Ni5AuSn2 (Amm2): determination of the strain along [010] under uniaxial stress that yields a target volume per atom

This section describes a search for the strain along [010] under uniaxial stress that brings the volume per atom of Ni5AuSn2 (Amm2) to 13.410 Å³, with a tolerance of 0.010 Å³. All runs use PBEsol in VASP. No setting other than -4.5, -3, -1.5 and 0 % can be used in a run.

The search is started at −4.5 %, where 13.217 Å³ is found. So far the result is too low. It is known that stretching a crystal usually gives it more volume. The search is therefore moved to −1.5 %, and 13.355 Å³ is obtained. The last two runs are joined by a straight line, which meets the target at roughly −0.3 %. A run at 0 %, the nearest available setting, yields 13.411 Å³. With this result inside the tolerance, the search is complete after three runs.